At which pressure the band gap of Ta2Mo2O11 (R-3m) reaches 2.675 eV, within 0.006 eV, is determined below by a series of optB86b-vdW calculations in VASP. Before these calculations, all structures were relaxed with PBE+D3(BJ). The available runs are restricted to the settings 0, 2, 4 and 8 GPa.

Starting at 0 GPa, the calculation returns 2.625 eV. Because the initial run was made at the extreme setting and its value was too low, the search could continue in one direction only. At 4 GPa the value is 2.695 eV. The last two results, joined by a straight line, reach the target at roughly 2.9 GPa. At 2 GPa, the nearest available setting, the result is 2.663 eV. The results for 2 GPa and 4 GPa enclose the target of 2.675 eV, but both miss it by more than the tolerance, and no other setting lies between them. The best available result is 2.663 eV, for 2 GPa. A linear estimate puts the target at about 2.8 GPa.